Out of 13 aluminium-doped crystals that contain nitrogen, I looked for one with a change in volume per atom of -0.53 %, within 0.09 %. Each candidate was calculated in turn using PBE in VASP. The table below lists the distance to the site's neighbours of each candidate, taken from earlier calculations.

<table>
<tr><th>candidate</th><th>crystal structure</th><th>defect</th><th>mean distance to neighbours (Å)</th></tr>
<tr><td>SiGeSnN4</td><td>Imma</td><td>Al-doped, cell of 28 atoms</td><td>2.0219</td></tr>
<tr><td>Si2N2O</td><td>Cmc2_1</td><td>Al-doped, cell of 30 atoms</td><td>1.8244</td></tr>
<tr><td>Si2Ge3SnN8</td><td>Pm</td><td>Al-doped, cell of 28 atoms</td><td>1.8399</td></tr>
<tr><td>YScInN3</td><td>I4mm</td><td>Al-doped, cell of 30 atoms</td><td>2.3059</td></tr>
<tr><td>SiGe2Sn3N8</td><td>Imm2</td><td>Al-doped, cell of 28 atoms</td><td>2.0762</td></tr>
<tr><td>ZnSiN2</td><td>P3m1</td><td>Al-doped, +1.2% biaxial strain in the (0001) plane, cell of 36 atoms</td><td>1.8064</td></tr>
<tr><td>ZnGeN2</td><td>R3m</td><td>Al-doped, cell of 28 atoms</td><td>1.8989</td></tr>
<tr><td>VN</td><td>NiAs type</td><td>Al-doped, cell of 36 atoms</td><td>2.0444</td></tr>
<tr><td>Si3Ge9N16</td><td>P1</td><td>Al-doped, cell of 28 atoms</td><td>1.8605</td></tr>
<tr><td>Ge3N4</td><td>P6_3/m</td><td>Al-doped, cell of 28 atoms</td><td>1.8617</td></tr>
<tr><td>Si2GeSn3N8</td><td>C2</td><td>Al-doped, cell of 28 atoms</td><td>1.8752</td></tr>
<tr><td>SiGe5N8</td><td>Pm</td><td>Al-doped, cell of 28 atoms</td><td>1.8641</td></tr>
<tr><td>CdGeN2</td><td>R3m</td><td>Al-doped, cell of 28 atoms</td><td>1.9159</td></tr>
</table>

Previous results indicate that, for aluminium-doped crystals that contain nitrogen, those with a larger distance to the site's neighbours tend to have a smaller change in volume per atom. I used this to select the candidates. The first candidate is Al-doped Si2N2O, and its change in volume per atom comes out as 2.08 %. Since the result is too high, I moved to Al-doped VN, whose distance to the site's neighbours is larger at 2.0444 Å, and this gives 0.38 %. The value is above the target, so the next candidate has a larger distance to the site's neighbours. This is Al-doped SiGe2Sn3N8 (2.0762 Å), which gives -0.47 %. This lies close enough to the target of -0.53 %, so the search ended with this crystal after three runs.